Selecting among crystals that contain cobalt by volume per atom

The search asks which of 12 crystals that contain cobalt has a volume per atom of 12.349 Å³, within 0.100 Å³. The volume per atom is calculated with SevenNet-0 in SevenNet, one candidate at a time. The table below gives the mean atomic mass of each candidate, which was already known before the search began.

\begin{tabular}{lrr}
\hline
candidate & structure & mean atomic mass (u) \\
\hline
AlCo2Mo & P4/mmm & 60 \\
Ga2FeCo & Pmc2\_1 & 64 \\
AlCo & P2\_13 & 43 \\
Co4Rh3Ru5 & C2 & 87 \\
Al5CoCuPt2Ir & Pm & 84 \\
Co2Cu4PtRu & P4mm & 84 \\
InFe2Co4Ge & R-3m & 67 \\
Co9Cu5 & Amm2 & 61 \\
CoRu4Mo3 & C2 & 94 \\
FeCoB2 & Amm2 & 34 \\
CoRh2 & fluorite & 88 \\
Sr2CoCuO6 & P4/mmm & 39 \\
\hline
\end{tabular}

Among crystals that contain cobalt, earlier results indicate that a higher mean atomic mass mostly goes with a larger volume per atom, so the search was steered by the mean atomic mass of each candidate. A first calculation, for CoRu4Mo3, returns 14.455 Å³. To bring the value down, the search turns to Ga2FeCo, which has a lower mean atomic mass of 64 u. Its result is 12.652 Å³. The last two results, joined by a straight line, point to a mean atomic mass of about 59 u. Since AlCo2Mo comes nearest among those left, with 60 u, it is calculated next and gives 12.286 Å³. With this the search ended, since this crystal meets the target of 12.349 Å³, after three runs in total.